The volume per atom of ThPd3 (P6_3/mmc) depends on the share of Th replaced by Hf. Runs with PBEsol in the unnamed code are used to find where it comes to 18.00 Å³, within 0.10 Å³. Runs can only be done at 0, 25, 50, 75 and 100 %. Nothing in between is available.

The first run, at 100 %, gives 15.48 Å³. Run 1 was at an end of the available range. The value was too low. The search continues on the one remaining side. Setting 75 % gives 16.10 Å³. The value moved toward the target without reaching it. Going further, to 50 %, gives 16.73 Å³. The target is still ahead in the same direction. At 0 %, the result is 17.96 Å³. This meets the tolerance, which ends the search after four runs.